**The biaxial strain in the (100) plane at which ZrHf3O8 (P-4m2) has the wanted volume per atom**

Goal: find the biaxial strain in the (100) plane at which ZrHf3O8 (P-4m2) has a volume per atom of 10.960 Å³ (±0.010 Å³). All runs used PBEsol in VASP. Runs are only available at -0.75, 0, +0.75 and +1.5 %.

Starting at +1.5 %: 11.064 Å³. So far the result is too high. Because stretching a crystal usually gives it more volume, the setting moves to 0 %, which gives 10.866 Å³. The last two runs, joined by a straight line, put the target near +0.71 %. The closest available, +0.75 %, gives 10.964 Å³. That is close enough, so the search stops after three runs.

For reference, here are all the runs in the order they were made.

| strain (%) | volume per atom (Å³) |
|---|---|
| 1.5 | 11.064 |
| 0 | 10.866 |
| 0.75 | 10.964 |